# Finding a crystal with a set Fermi velocity among crystals that contain carbon

Among 15 crystals that contain carbon, we look for one with a Fermi velocity of 8.1 ×10⁵ m/s, to within 0.2 ×10⁵ m/s. Calculations use vdW-DF-C09 in SIESTA, one candidate per run. These calculations start from structures that had already been relaxed with PBEsol.

Here are the candidates with their known mean atomic masses:

| candidate | structure | mean atomic mass (u) |
|---|---|---|
| ZrVSiC | R3m | 45.57 |
| TaC | rock salt | 96.48 |
| NbAlCO | P3m1 | 36.97 |
| TaVSiC | R3m | 68.00 |
| NbWC2 | R-3m | 75.19 |
| NbAlCN | P3m1 | 36.48 |
| HfNbC2 | P4/mmm | 73.85 |
| TiWC2 | R-3m | 63.93 |
| HfVSiC | R3m | 67.38 |
| HfTaC2 | P4/mmm | 95.87 |
| TaWC2 | R-3m | 97.20 |
| TiVSiC | R3m | 34.73 |
| ZrWC2 | R-3m | 74.77 |
| NbAlPC | P3m1 | 40.72 |
| MgPbSeC | R3m | 80.62 |

For crystals that contain carbon, earlier results show that the Fermi velocity is mostly higher where the mean atomic mass is higher. We let this guide the search.

First up is TaVSiC, which gives 3.5 ×10⁵ m/s. That's too low, so next is a crystal with a higher mean atomic mass: TaC, at 96.48 u. It gives 9.7 ×10⁵ m/s. A straight line through the last two results puts the target at a mean atomic mass of about 89.13 u. Of the remaining candidates, HfTaC2 comes closest, with 95.87 u, and gives 8.0 ×10⁵ m/s. This is the crystal we were looking for, so the search ends here.